## Search over biaxial strain in the (10-10) plane for a target volume per atom of Nb2AlN (P6_3/mmc)

The target was a volume per atom of 14.26 Å³ for Nb2AlN (P6_3/mmc), with a tolerance of 0.04 Å³, and the setting to find was the biaxial strain in the (10-10) plane. All runs used r2SCAN in the unnamed plane-wave code. Runs were possible at -2.4, -1.2, 0, +1.2 and +2.4 % and at no other settings.

Starting at 0 %, I got 13.94 Å³.

The result so far was too low, and stretching a crystal usually gives it more volume. That pointed to +2.4 % as the next setting, which gave 14.33 Å³.

The results at 0 % and +2.4 % bracketed the target, so I ran +1.2 % next, between them, and got 14.15 Å³.

Neither +1.2 % nor +2.4 % gave a result within the tolerance, although these two neighbouring settings straddled 14.26 Å³. Interpolating linearly between them gave about +1.9 %. Of the two, +2.4 % came closest with 14.33 Å³.